Calculations with PBEsol in VASP are used to determine the biaxial strain in the (100) plane at which TiSi (Cmmm) has a volume per atom of 14.16 Å³, to within 0.01 Å³. Calculations are available only at the following settings: -0.5, 0, +0.5 and +1 %.

A first calculation at 0 % gives a value of 14.10 Å³. The current value is too low, and the physics offers a clear guide here: stretching a crystal usually gives it more volume. Following this, the search turns to +1 %, where the value is 14.23 Å³. Fitting a straight line to the last two results gives an estimate of about +0.46 %. The nearest available choice is +0.5 %, where the calculation returns 14.16 Å³. With the result now inside the tolerance, the search ends. It required three runs in all.